The aim of this part was to find the share of Pt replaced by Pd at which the lattice parameter a of PtSi (Pnma) reached 5.5762 Å, within 0.0010 Å. To answer this, calculations were run with PBEsol in VASP. Calculations could be done only for the settings 0, 6.25, 12.5 and 25 %, and no values between or beyond these were available.

I started at 25 %, which gave 5.5615 Å.

The value from the first run was too low, and that run had been made at one end of the range of settings. This left only settings on one side, and of these 6.25 % was run next, giving 5.5763 Å. This result was close enough to the target of 5.5762 Å, and the search was stopped after two runs.